Among 15 crystals that contain oxygen, which one has a band gap of 6.16 eV, within 0.20 eV? To answer this, we calculate the band gap with revPBE+D3(BJ) in Quantum ESPRESSO, one candidate after another. The crystal structures had been relaxed beforehand with PBEsol.

The table gives the mean atomic mass of each candidate. These values are known in advance.

| candidate | structure | mean atomic mass (u) |
|---|---|---|
| SiGeO4 | P2_1 | 27.45 |
| SiO2 | I4_1/amd | 20.03 |
| Rb2ZnCdH4I6O2 | P1 | 71.63 |
| GaInO3 | R-3 | 46.51 |
| MgZnO2 | Ima2 | 30.42 |
| Mg4Zn3O7 | R3m | 28.95 |
| Ga3InO6 | R3 | 42.00 |
| Mg2SiO4 | spinel | 20.10 |
| SiGeO4 | P2_1/c | 27.45 |
| Ge2N2O | Cmc2_1 | 37.85 |
| Zn3AlInO6 | R3m | 39.45 |
| AlPO4 | P2_1 | 20.33 |
| NaAgO | half-Heusler | 48.95 |
| Ga3InO6 | R-3 | 42.00 |
| MgZnO2 | P-4m2 | 30.42 |

We draw on earlier results for crystals that contain oxygen. In these, a higher mean atomic mass usually comes with a smaller band gap. The search is guided accordingly.

The first candidate is Mg2SiO4. Its band gap comes out as 5.19 eV. Too low. We move to a lower mean atomic mass and select SiO2, with 20.03 u. There the value is 6.25 eV. The search is complete after two runs. This is the crystal sought.